Among 9 crystals of space group Cmmm that contain cobalt, a crystal with a maximum atomic spin moment of 2.58 μB ± 0.01 μB is sought. Candidates are calculated one after another using VASP 6.6.1 at the PBEsol level. All structures were relaxed beforehand with PBE, and these geometries were kept for the present calculations.

The following values of density of states near the Fermi level were taken from earlier calculations on the candidates.

| candidate | DOS within 0.2 eV of the Fermi level (states/eV per atom) |
|---|---|
| Fe3Co | 0.74 |
| Mn2Co2N | 0.74 |
| Fe4Co3Pt | 1.02 |
| MnFe4Co3 | 0.65 |
| Fe3Co2Pd | 1.03 |
| MnFe3Co2 | 0.82 |
| Fe4Co3Ni | 1.04 |
| Fe3Co2Pt | 1.02 |
| Fe4Co3Pd | 1.02 |

Among crystals of space group Cmmm that contain cobalt, a higher density of states near the Fermi level has mostly been found together with a larger maximum atomic spin moment in earlier results, and the search is guided accordingly. A first calculation for Fe4Co3Pd gave a maximum atomic spin moment of 2.83 μB. To bring the value down, the search moved to a lower density of states near the Fermi level: Fe3Co, with 0.74 states/eV per atom, gave 2.52 μB. A straight line through the last two results put the target at a density of states near the Fermi level of about 0.79 states/eV per atom. Of the remaining candidates, MnFe3Co2 came nearest (0.82 states/eV per atom) and gave 2.58 μB. The result lies within the tolerance, and the crystal is taken as the one that was looked for.